The question was at which biaxial strain in the (001) plane the density of Ta3Mo (P4/mmm) reaches 16.10 g/cm³, within 0.02 g/cm³. We answered it with LDA calculations in SIESTA 5.4.2. Only the settings -2.25, -1.5, -0.75 and 0 % were available for the runs.

At 0 %, the first calculation gave 16.00 g/cm³. Because stretching a crystal usually lowers its density and the last result was too low, the next setting followed directly: -0.75 %. Its run gave 16.11 g/cm³. It lay within the tolerance, and the search stopped there. An interpolation between the runs gave about -0.682 % as the setting for exactly 16.10 g/cm³.